Matching a required density of states near the Fermi level within crystals that contain tungsten

The question is which of these 10 crystals that contain tungsten has a density of states near the Fermi level of 0.73 states/eV per atom, within 0.02 states/eV per atom. The density of states near the Fermi level is calculated with WC in Quantum ESPRESSO 7.5, one candidate at a time. These runs start from structures that had already been relaxed with PBE. The following list gives the mean atomic mass of each candidate, known in advance.

```
candidate          mean atomic mass (u)
Ta3Ru5W2 (P2/m)                     142
HfTi3WC5 (R3m)                       57
VWSi4 (C2/m)                         58
WMo2 (Fmmm)                         125
PtW3 (Cu3Au type)                   187
ZrWN2 (P4/mmm)                       76
ZrWN2 (R-3m)                         76
W3MoN4 (Pmm2)                        88
TiW3CN3 (P3m1)                       82
WMo6 (C2/m)                         109
```

Earlier results for crystals that contain tungsten show that those with a higher mean atomic mass mostly have a higher density of states near the Fermi level. That guides the choice of the next candidate. I started with VWSi4 and got a density of states near the Fermi level of 0.33 states/eV per atom. To bring the value up, the next candidate has a higher mean atomic mass: Ta3Ru5W2 (142 u). The result is 0.63 states/eV per atom. The result is below the target, so I moved to a crystal with a higher mean atomic mass, namely PtW3 at 187 u. It gives 0.77 states/eV per atom. No hit this time. The computed values point to a mean atomic mass between 142 u and 187 u for the crystal we are after, and no remaining candidate sits in that range. PtW3 came closest with 0.77 states/eV per atom.